Matching a target effective electron mass among crystals that contain tin

Which of 8 crystals that contain tin has an effective electron mass of 0.53 mₑ, within 0.02 mₑ? The effective electron mass is calculated for one candidate at a time with r2SCAN in GPAW. The crystal structures used here were relaxed beforehand with PBE.

The table below gives the minimum direct gap of each candidate, taken from earlier calculations.

```
candidate                  minimum direct gap (eV)
SnPbTeSe (R3m)                               0.408
Ba3Ti2SnO9 (P4/mmm)                          2.347
BaSrSnPbO6 (P3m1)                            2.088
Sr2TiSnO6 (I4/m)                             3.332
CdSnF6 (R-3)                                 4.630
Mg2GeSnO6 (R3)                               3.759
SrSnO3 (cubic perovskite)                    2.551
CaSnF6 (R-3)                                 6.291
```

The candidates are crystals that contain tin. In earlier results for such crystals, a larger minimum direct gap mostly went with a larger effective electron mass. This rule guides the search. SrSnO3 goes first and gives 0.21 mₑ. This is below the target. A candidate with a larger minimum direct gap is needed, and CdSnF6 (4.630 eV) is chosen. It gives 0.54 mₑ. This crystal meets the target of 0.53 mₑ. The search stops here.